Which pressure gives CaLi2SiO4 (I-42m) a volume per atom of 9.687 Å³, within 0.040 Å³? Each run is a PBEsol calculation in the unnamed code. Calculations can be done at 0, 2.5, 5, 7.5 and 10 GPa only.

The first run, at 0 GPa, gives 10.162 Å³. So far the result is too high. Because pressure lowers the volume per atom, the search moves to 2.5 GPa. The result there is 9.908 Å³. Drawing a straight line through the last two results gives about 4.7 GPa. 5 GPa is the nearest setting and yields 9.688 Å³. This meets the target within the tolerance, and no further runs are needed.